This search looks for the pressure that brings the lattice parameter a of C (diamond) to 3.5284 Å within 0.0030 Å. All runs use PET-OMAD-S in UPET. For now, the runs are limited to the settings 0, 5, 10, 15 and 20 GPa.

The search begins at 0 GPa, which gives 3.5544 Å. Our value at this stage is too high, and pressure usually shortens the lattice parameters. The next setting is therefore 5 GPa, with a result of 3.5408 Å. A straight line through the last two runs reaches the target at about 9.6 GPa. The nearest available setting is 10 GPa, which gives 3.5278 Å. This lies within the tolerance, so the search ends here.